The question is at which biaxial strain in the (001) plane the in-plane stress of Fe2SiO4 (spinel) reaches -5.16 GPa, within 0.90 GPa. Calculations with PBE in VASP answer it. Calculations are available only at -3, -1.5, +1.5 and +3 %.

The first setting tried is -3 %. The calculation gives -10.94 GPa. The current value is too low. From physics, more stretching needs more tensile stress. The search therefore moves to +1.5 %. This run gives 4.12 GPa. A linear estimate from the last two runs puts the target near -1.3 %. The closest setting that can be used is -1.5 %. The run there gives -5.01 GPa. The result falls inside the tolerance. The search is complete.

The table below gives each run in turn. The sequence matches the order of the work.

```
strain (%)	in-plane stress (GPa)
-3	-10.94
1.5	4.12
-1.5	-5.01
```